To find the biaxial strain in the (001) plane that brings the volume per atom of AlAg2BS4 (I-4) to 18.26 Å³ (within 0.02 Å³), I ran a series of PBEsol calculations with the unnamed code. The choice is limited to -1.5, -0.75, 0, +0.75 and +1.5 %, so any answer has to be one of those.

A first calculation at 0 % comes out at 18.13 Å³. The value so far is too low. Since stretching a crystal usually gives it more volume, the next setting to try is +0.75 %, and that gives 18.20 Å³. From the last two results, a straight line hits the target at roughly +1.39 %. The nearest setting, +1.5 %, gives 18.27 Å³. The result is within the tolerance around the target, which ends the search after three runs.